For 9 crystals of space group C2/m, the band gap is computed one by one with PBE+D3(BJ) using CP2K 2026.2, until a value of 0.5 eV within 0.1 eV is found. The calculations were performed on structures previously relaxed at the PBEsol level. The mean atomic mass of each candidate is already known and is listed below.

<table>
<tr><th>candidate</th><th>mean atomic mass (u)</th></tr>
<tr><td>Ca2As2O7</td><td>31.09</td></tr>
<tr><td>Mg2Sn3O8</td><td>40.98</td></tr>
<tr><td>TlCu7O4</td><td>59.43</td></tr>
<tr><td>ZnAg</td><td>86.62</td></tr>
<tr><td>LiCu7O4</td><td>42.98</td></tr>
<tr><td>LiAg7O4</td><td>68.84</td></tr>
<tr><td>Al5Cu3Ag2</td><td>54.13</td></tr>
<tr><td>In2Ge2O7</td><td>44.26</td></tr>
<tr><td>Mg3ZnO4</td><td>25.29</td></tr>
</table>

For crystals of space group C2/m, a smaller band gap has mostly been found together with a higher mean atomic mass in earlier results, and candidates are chosen on this basis. The search is begun with ZnAg, for which 0.0 eV is obtained. The value falls short of the target. Next, LiAg7O4 is chosen for its lower mean atomic mass (68.84 u), and 0.5 eV is obtained. This crystal is accordingly taken as the one that was looked for, and no further crystals are examined.